Among 13 crystals of space group P4/nmm, one with a linear thermal expansion coefficient at 300 K of 12.0 ×10⁻⁶/K (tolerance 0.8 ×10⁻⁶/K) is sought. Candidates are calculated one by one using PET-OMAD-S in UPET.

For each candidate, the shear modulus from earlier calculations is as follows.

```
candidate  shear modulus (GPa)
NaLiSe                   20.66
NaFeAs                   30.89
NaInSi                   13.57
KLiSe                    15.37
LiBeSb                   21.72
VRuN                    152.49
ZrAg                     45.08
HfSiO                   107.68
SrClF                    25.95
NaLiS                    25.49
SrBrF                    22.66
Cu2As                    28.29
HfGeSe                   68.18
```

Guiding rule, from earlier results for crystals of space group P4/nmm: the shear modulus and the linear thermal expansion coefficient at 300 K mostly move in opposite directions, so a higher shear modulus points to a smaller linear thermal expansion coefficient at 300 K.

Starting with LiBeSb, the calculated linear thermal expansion coefficient at 300 K is 26.8 ×10⁻⁶/K.

The value exceeds the target. Next is HfSiO, which has a higher shear modulus (107.68 GPa). Result: 11.9 ×10⁻⁶/K.

The value agrees with 12.0 ×10⁻⁶/K within tolerance, which identifies this crystal as the one being searched for.